# Finding the biaxial strain in the (0001) plane that gives NaTiBrN (R3m) a set Fermi velocity

At which biaxial strain in the (0001) plane does NaTiBrN (R3m) reach a Fermi velocity of 1.44 ×10⁵ m/s, within 0.02 ×10⁵ m/s? PBEsol calculations in FLEUR answer this. Runs can be made at -1.5, 0, +1.5 and +3 % only.

The run at 0 % comes out at 1.61 ×10⁵ m/s. The value exceeds the target. A second run at +1.5 %, to find the direction, gives 1.52 ×10⁵ m/s. A straight line through the last two runs reaches the target near +2.8 %. The nearest available setting, +3 %, gives 1.45 ×10⁵ m/s. This matches 1.44 ×10⁵ m/s within the tolerance. The search ends after three runs.